We look for a crystal with a maximum zone-centre phonon frequency without LO shift of 519.7 cm⁻¹ within 30.0 cm⁻¹ among 14 crystals that contain tantalum. Each candidate gets its own PBEsol calculation in the unnamed plane-wave code.

Earlier calculations supply the mean nearest-neighbour distance for all candidates. We list them in the table below.

| candidate | structure | mean nearest-neighbour distance (Å) |
|---|---|---|
| NaTaSO2 | P4/mmm | 2.224 |
| KLiTa2O6 | R32 | 2.071 |
| TaAgW2 | Cmm2 | 2.720 |
| Ta2As3P | Cm | 2.565 |
| HfTa3Si2 | Fmm2 | 2.612 |
| TaRhWMo | F-43m | 2.722 |
| LaTaPb2O6 | Pmm2 | 2.080 |
| ScZrTaO6 | P4_2nm | 2.012 |
| TiTaWC3 | I4mm | 2.126 |
| Ta2NbSbO10 | Pmm2 | 1.928 |
| TaNb2Ge6 | C222 | 2.655 |
| TiTaN | P3m1 | 2.107 |
| Y2TaAs3O | Immm | 2.451 |
| TaV3C4 | Pm-3m | 2.111 |

We let earlier results guide the choice: for crystals that contain tantalum, the maximum zone-centre phonon frequency without LO shift is mostly lower where the mean nearest-neighbour distance is larger.

The first candidate is TiTaWC3, and its maximum zone-centre phonon frequency without LO shift comes out as 711.9 cm⁻¹. Too high, so we turn to a larger mean nearest-neighbour distance and pick NaTaSO2 (2.224 Å). The result is 499.1 cm⁻¹. That matches the target 519.7 cm⁻¹ within the tolerance, and the search stops at this crystal after two runs.